## Looking among crystals that contain selenium for one with a given band gap

The question is which of 10 crystals that contain selenium has a band gap of 1.276 eV, within 0.090 eV. The band gap is calculated with r2SCAN in the unnamed code, one candidate at a time. For all candidates, the mean atomic mass is known beforehand:

| candidate | mean atomic mass (u) |
|---|---|
| CaCu2SiSeS3 (Cm) | 46.30 |
| LaNbSe4 (I4_1/a) | 91.28 |
| Pd3PtSe8 (R-3) | 95.51 |
| MgCdSe2 (P-3m1) | 73.66 |
| Na3TaSe3S (R3m) | 64.86 |
| CdSeO4 (Cmcm) | 42.56 |
| Cu2GeSe2S (Cmc2_1) | 64.95 |
| GaAg2BSe3S (P1) | 70.66 |
| Cd3TeSeS (Cm) | 95.98 |
| Sr2CdSe2F2 (P-4m2) | 69.08 |

Going by earlier results for crystals that contain selenium, those with a higher mean atomic mass mostly have a smaller band gap. This guides which one to try. Starting with GaAg2BSe3S, the result is 1.558 eV. To bring the value down, MgCdSe2 is next, as its mean atomic mass is higher (73.66 u). The result is 1.213 eV. This crystal matches 1.276 eV within tolerance, which ends the search.